## Searching crystals of space group P4mm for a desired density of states near the Fermi level

We searched 9 crystals of space group P4mm for a density of states near the Fermi level of 0.131 states/eV per atom (within 0.010 states/eV per atom). The density of states near the Fermi level of each candidate was computed in turn with r2SCAN in VASP 6.6.1. Structural relaxation was carried out separately, with r2SCAN+rVV10, ahead of these calculations. The mean atomic mass of each candidate is already available, as the following table shows.

```
candidate  mean atomic mass (u)
GeSnBr2O2                 63.86
GeSnCl2O2                 49.04
CdSnSe2                   97.27
ZnCuO2                    40.23
V2TeI2O                   83.21
CdPbSe2                  119.39
CdGeSe2                   85.75
GeSnI2O2                  79.52
CuSn3O4                   60.46
```

Earlier results for crystals of space group P4mm show that those with a higher mean atomic mass mostly have a lower density of states near the Fermi level, and we use this to guide the choice among them. For CuSn3O4, the first candidate, we obtain 0.201 states/eV per atom. Since the value is too high, the next candidate should have a higher mean atomic mass. We chose GeSnBr2O2, with 63.86 u, and found 0.498 states/eV per atom. GeSnBr2O2 does not follow the rule of thumb: its result lies further from the target, so the mean atomic mass is not the whole story. The search continues. To bring the result down, we pick a crystal with a higher mean atomic mass, namely CdSnSe2 (97.27 u), and obtain 0.126 states/eV per atom. This meets the target of 0.131 states/eV per atom within the tolerance, so the search ends with this crystal.